For SnO2 (rutile), we search for the biaxial strain in the (001) plane that gives a volume per atom of 12.69 Å³ within 0.04 Å³, using PBEsol in Quantum ESPRESSO 7.5. For this question, the data set offers runs at -1.5, 0, +1.5 and +3 % and nowhere else.

At 0 %, the first calculation yields 12.19 Å³.

Because the value is too low and stretching a crystal usually gives it more volume, the search chooses +3 % next. That run returns 12.69 Å³. The result is close enough to the target, and no further run is needed.